# Screening crystals of space group R3m for a set mean nearest-neighbour distance

Among 10 crystals of space group R3m, we are looking for one whose mean nearest-neighbour distance is 2.84 Å, to within 0.04 Å. Each candidate is calculated in turn with PBEsol in the unnamed plane-wave code.

We already know the mean atomic mass of all candidates, as the following table shows.

```
candidate    mean atomic mass (u)
MgCd3SiSnO8                  45.5
GaIn2As2P5                   60.4
RbLuAsI                     115.6
GaBiSbAs                    118.8
LiScNCl                      25.3
Sr2ZnPt                     108.9
Ti2CN                        30.4
MnCoSeS                      56.2
Hf2VMo2N5                    67.0
ZnCdSe2                      83.9
```

When choosing among crystals of space group R3m, it helps that a higher mean atomic mass has mostly gone with a larger mean nearest-neighbour distance in earlier results for such crystals. We let this guide the search.

The first candidate is Hf2VMo2N5, and its mean nearest-neighbour distance comes out at 2.13 Å. Too low. The next candidate should have a higher mean atomic mass, so we pick GaBiSbAs, with 118.8 u, and get 2.87 Å. With that, this crystal meets the target of 2.84 Å, and no further candidates need checking.